This entry searches 13 crystals that contain lutetium for a band gap of 2.50 eV within 0.10 eV. Each candidate is calculated in turn with PBE in CP2K 2026.2. Earlier calculations provide the volume per atom for all candidates, as shown here.

| candidate | structure | volume per atom (Å³) |
|---|---|---|
| LuScAlBiO6 | R3 | 12.558 |
| Lu3InN | Pm-3m | 20.573 |
| La2LuAl3O9 | Cmmm | 10.759 |
| LuNbPb2O6 | Fm-3m | 14.625 |
| LuAlO3 | R3m | 11.625 |
| LaLuO3 | P6_3/mmc | 16.495 |
| LuIr2Si2 | I4/mmm | 16.235 |
| LuRh2 | cubic Laves | 17.495 |
| LuTaO4 | P2_1 | 11.782 |
| Lu2InPd2 | P4/mbm | 21.443 |
| LuPtSn | P-62m | 21.501 |
| LuMnCoO4 | R3m | 12.360 |
| Lu2MgO4 | I4/mmm | 11.904 |

Within crystals that contain lutetium, earlier data link a larger volume per atom with a smaller band gap in most cases. This guides the choice, and the rule is not applied beyond crystals that contain lutetium.

The search begins with LuAlO3, whose band gap comes out at 3.63 eV. Too high: the search moves to a larger volume per atom, choosing LuNbPb2O6 (14.625 Å³). The result is 2.18 eV. Too low: the search moves to a smaller volume per atom, choosing LuScAlBiO6 (12.558 Å³). The result is 2.49 eV. With 2.49 eV, LuScAlBiO6 meets the target of 2.50 eV.